## Which of the crystals that contain silver meets the c-axis Drude plasma energy requirement

We calculate the c-axis Drude plasma energy of 15 crystals that contain silver one by one with PBEsol in the unnamed plane-wave code until one lands within 0.20 eV of 3.23 eV. The following table gives the Fermi velocity of the candidates, taken from earlier calculations.

<table>
<tr><th>candidate</th><th>structure</th><th>mean Fermi velocity (×10⁵ m/s)</th></tr>
<tr><td>Ag3Sn</td><td>I4/mmm</td><td>9.34</td></tr>
<tr><td>AlCuAg2</td><td>P3m1</td><td>8.58</td></tr>
<tr><td>In2CuAg</td><td>P-3m1</td><td>10.42</td></tr>
<tr><td>NiAgRu2</td><td>I4/mmm</td><td>3.53</td></tr>
<tr><td>AlAg</td><td>P-3m1</td><td>8.56</td></tr>
<tr><td>InAgAu2</td><td>P3m1</td><td>10.32</td></tr>
<tr><td>InAg</td><td>P-3m1</td><td>10.19</td></tr>
<tr><td>CdAg2Au</td><td>P-3m1</td><td>11.37</td></tr>
<tr><td>TiCuAgRu</td><td>I-4m2</td><td>3.02</td></tr>
<tr><td>TiAlAgRu</td><td>I-4m2</td><td>3.44</td></tr>
<tr><td>AlCu2Ag</td><td>P4mm</td><td>10.96</td></tr>
<tr><td>CuAgRu</td><td>P3m1</td><td>3.94</td></tr>
<tr><td>La2CuAg</td><td>P4/mmm</td><td>3.80</td></tr>
<tr><td>AgAu3</td><td>P-3m1</td><td>12.59</td></tr>
<tr><td>InAg3</td><td>P-3m1</td><td>10.70</td></tr>
</table>

Earlier results show a trend within crystals that contain silver. A higher Fermi velocity mostly comes with a higher c-axis Drude plasma energy, which points to the next candidate. Starting with AlCu2Ag, we obtain 8.09 eV. That is too high, so the next candidate has a lower Fermi velocity: TiCuAgRu, at 3.02 ×10⁵ m/s. It gives 3.27 eV. That result matches the target within the tolerance, and this crystal is the one the search looks for.